The Young's modulus of crystals of space group Pm that contain sulfur: selection of a crystal with the wanted value

The Young's modulus is calculated with MACE-MPA-0 in MACE 0.3.16 for one candidate at a time, until one of 11 crystals of space group Pm that contain sulfur gives 45 GPa within 1 GPa. Values of volume per atom already calculated for the candidates are collected in the following table.

\begin{tabular}{lr}
\hline
candidate & volume per atom (Å³) \\
\hline
Mg5Cd2Hg3TeSeS8 & 26.4 \\
Ca4ZrHf3S12 & 21.8 \\
Li2Al2SeS3 & 21.1 \\
NaLiMn2S4 & 21.9 \\
Zr3Si4SnS2O14 & 12.9 \\
Cs2Y2S3O & 27.3 \\
Mg4TeS3 & 25.8 \\
K2Y2S3O & 24.3 \\
Rb2Y2S3O & 25.7 \\
MgCdHg2Te3S & 33.7 \\
Cd4Te2SeS & 32.1 \\
\hline
\end{tabular}

The choice is guided by a trend seen in earlier results for crystals of space group Pm that contain sulfur: as the volume per atom rises, the Young's modulus mostly falls.

The search starts with Ca4ZrHf3S12, for which 68 GPa is obtained.

Too high. A larger volume per atom is chosen next, that of Mg5Cd2Hg3TeSeS8 (26.4 Å³), which yields 42 GPa.

A straight line through the last two points meets the target at a volume per atom of about 25.9 Å³. The nearest remaining crystal is Mg4TeS3 (25.8 Å³), which gives 44 GPa.

The crystal sought is thus identified after three runs.